Among 12 crystals that contain lanthanum, which one comes to a band gap of 4.01 eV, within 0.10 eV? To find out, PBE calculations are run in VASP, one crystal at a time. The mean nearest-neighbour distance of each candidate is known from earlier calculations:

| candidate | structure | mean nearest-neighbour distance (Å) |
|---|---|---|
| LaSc6AlN8 | Pmm2 | 2.20 |
| La2TiPbO6 | R-3 | 2.13 |
| LaAlO3 | R-3c | 2.04 |
| La2AlGaO6 | P4/mmm | 2.07 |
| KLa2TaO6 | P4mm | 2.21 |
| LaYN2 | P4/mmm | 2.56 |
| La2GaFeO6 | R-3 | 2.09 |
| La2MgTiO6 | P2_1/c | 2.08 |
| LaGaSe3 | R3c | 2.48 |
| LaCoNiGe2 | P4/mmm | 2.55 |
| NaLaAl2As2 | Pm | 2.71 |
| La3PrCl4O4 | I4mm | 2.64 |

To choose among the candidates, we use what earlier results show for crystals that contain lanthanum: a larger mean nearest-neighbour distance mostly comes with a smaller band gap. We start with La2GaFeO6. Its band gap comes out as 0.45 eV. That is below the target, so the next candidate has a smaller mean nearest-neighbour distance: LaAlO3, at 2.04 Å. It gives 4.04 eV. Since this lies within the tolerance, the search ends with this crystal.